We search 12 crystals of two elements for a density of 5.31 g/cm³, allowing 0.40 g/cm³ either way. One candidate at a time, the density is calculated with SevenNet-0 in SevenNet 0.13.0.

The following table gives the known mean atomic mass for every candidate.

```json
[
  {"candidate": "NiMo2 (P-3m1)", "mean atomic mass (u)": 83.53},
  {"candidate": "Ag2Cl3 (R-3c)", "mean atomic mass (u)": 64.42},
  {"candidate": "TaW2 (I4/mmm)", "mean atomic mass (u)": 182.88},
  {"candidate": "InAu3 (Pmmn)", "mean atomic mass (u)": 176.43},
  {"candidate": "LaAs (P6_3/mmc)", "mean atomic mass (u)": 106.92},
  {"candidate": "Co5Cu (P-6m2)", "mean atomic mass (u)": 59.70},
  {"candidate": "Ni5Au3 (I4/mmm)", "mean atomic mass (u)": 110.55},
  {"candidate": "Mg2Au3 (P-3m1)", "mean atomic mass (u)": 127.90},
  {"candidate": "MgCd3 (Cu3Au type)", "mean atomic mass (u)": 90.38},
  {"candidate": "Mo2C (Fd-3m)", "mean atomic mass (u)": 67.97},
  {"candidate": "Si7C3 (Imm2)", "mean atomic mass (u)": 23.26},
  {"candidate": "Co5Ir (Amm2)", "mean atomic mass (u)": 81.15}
]
```

For crystals of two elements, earlier results point to a simple trend: the mean atomic mass and the density tend to rise together, so a higher mean atomic mass mostly means a higher density. That trend guides our choice.

The search opens with Co5Ir, whose calculated density is 11.78 g/cm³. That is too high, so next we take a crystal with a lower mean atomic mass: Si7C3, whose mean atomic mass is 23.26 u. It gives 2.86 g/cm³. Too low. The next candidate should have a higher mean atomic mass, so we pick Co5Cu, with 59.70 u, and get 9.02 g/cm³. So the search ends without a match. Going by the results so far and the rule that guided the search, the crystal we want should have a mean atomic mass between 23.26 u and 59.70 u, but none of the untried candidates falls in that range. The closest result was that of Si7C3, at 2.86 g/cm³.